## Searching films that contain oxygen for a target electron affinity

The aim is to find, among 10 films that contain oxygen, one with an electron affinity of 2.89 eV (tolerance 0.10 eV). Candidates are calculated one by one using PBEsol in the unnamed code.

For each candidate, the band gap is already known from earlier calculations and is given here.

<table>
<tr><th>candidate</th><th>crystal structure</th><th>film</th><th>band gap (eV)</th></tr>
<tr><td>AlAgO2(10-10)</td><td>P6_3/mmc</td><td>10.0 Å</td><td>1.2</td></tr>
<tr><td>LaY3O6(11-20)</td><td>P3m1</td><td>3.7 Å</td><td>2.9</td></tr>
<tr><td>GaBiO3(001)</td><td>Pcca</td><td>19.8 Å</td><td>1.9</td></tr>
<tr><td>BaScIO2(100)</td><td>Cmcm</td><td>12.1 Å</td><td>1.7</td></tr>
<tr><td>Gd2O3(0001)</td><td>P-3m1</td><td>5.8 Å</td><td>2.9</td></tr>
<tr><td>KAgSiO3(001)</td><td>C2/c</td><td>7.5 Å</td><td>2.3</td></tr>
<tr><td>LuGaO3(001)</td><td>C2/m</td><td>17.9 Å</td><td>1.7</td></tr>
<tr><td>PaYO4(110)</td><td>I4_1/amd</td><td>5.7 Å</td><td>2.9</td></tr>
<tr><td>ZrTiO4(100)</td><td>Pmma</td><td>5.8 Å</td><td>2.2</td></tr>
<tr><td>Mg9Zn4Sn2O15(100)</td><td>–</td><td>13 Å, Sn at the surface</td><td>0.7</td></tr>
</table>

Earlier results for films that contain oxygen show that those with a larger band gap mostly have a smaller electron affinity, and this guided the choice of candidates.

Starting with Mg9Zn4Sn2O15(100), the calculated electron affinity is 4.28 eV. To bring the value down, a candidate with a larger band gap is needed. BaScIO2(100), whose band gap is 1.7 eV, gives 4.39 eV. Contrary to the rule of thumb, BaScIO2(100) ended up further from the target. Evidently band gap is not all that counts. The search goes on. With the result too high, the next choice is LaY3O6(11-20), which has a larger band gap (2.9 eV). The calculation gives 1.62 eV. Draw a straight line through the last two results. It reaches the target near a band gap of 2.3 eV. The closest remaining candidate is KAgSiO3(001) (2.3 eV), and it gives 2.89 eV. This crystal meets the target within the tolerance, and the search finished after four runs.